### Biaxial strain in the (001) plane and the strain normal to the plane of ZrTiSnPbO6 (Imm2)

Calculations with r2SCAN in VASP 6.6.1 are used to identify the biaxial strain in the (001) plane that brings the strain normal to the plane of ZrTiSnPbO6 (Imm2) to 3.20 %, within 0.50 %. Calculations can be performed only at the following settings: -2.4, -1.2, +1.2 and +2.4 %.

The first run, at +2.4 %, gives -3.64 %.

The result so far is too low. The relation that a crystal that is stretched in a plane usually gets thinner across it determines the side on which the search continues, and the calculation at -1.2 % yields 3.17 %.

The target is thereby reached within the tolerance, and the search closes after two runs.